## Search over strain along [110] under uniaxial stress for a target density of SrHfO3 (P4/mbm)

Task: find the strain along [110] under uniaxial stress at which SrHfO3 (P4/mbm) has a density of 7.77 g/cm³ ± 0.01 g/cm³, using PBEsol in VASP. No setting other than -1.5, -0.75, 0, +0.75 and +1.5 % can be run.

The run at 0 % comes first and returns 7.74 g/cm³. The current result is too low. Because stretching a crystal usually lowers its density, the step goes to -1.5 %. It gives 7.82 g/cm³. A straight line through the last two results points to roughly -0.56 %. We take -0.75 %, the nearest setting available, and get 7.78 g/cm³. The result is close enough to 7.77 g/cm³, and the search ends here.

The following table gives every run described above, listed in the order of execution.

| strain (%) | density (g/cm³) |
|---|---|
| 0 | 7.74 |
| -1.5 | 7.82 |
| -0.75 | 7.78 |